This search covers 11 crystals of space group Amm2, and the aim is an effective electron mass of 0.207 mₑ within 0.020 mₑ. Candidates are calculated one by one with LDA in VASP. Relaxation of the crystal structures had been done beforehand with PBEsol.

From earlier calculations, the band gaps of the candidates are as follows.

```
candidate   band gap (eV)
BaSrZr2O6            3.18
Zr2HfSnO8            2.90
ZrHfGe2O8            1.02
TaSbO5               1.17
ZrHfSi2O8            2.79
BaZr2PbO6            3.37
BaCaZr2O6            3.30
La2YScO6             3.23
Ba2SrTi3O9           2.00
Zr2HfSiO8            3.40
ZnCdGe4O10           0.99
```

The choice draws on earlier results for crystals of space group Amm2: those with a larger band gap mostly show a larger effective electron mass. A first calculation, for Zr2HfSiO8, yields an effective electron mass of 0.798 mₑ. The value lies above the target, so the search turns to a smaller band gap and takes ZnCdGe4O10, at 0.99 eV. This gives 0.214 mₑ. This crystal is the one the search was looking for, found after two runs.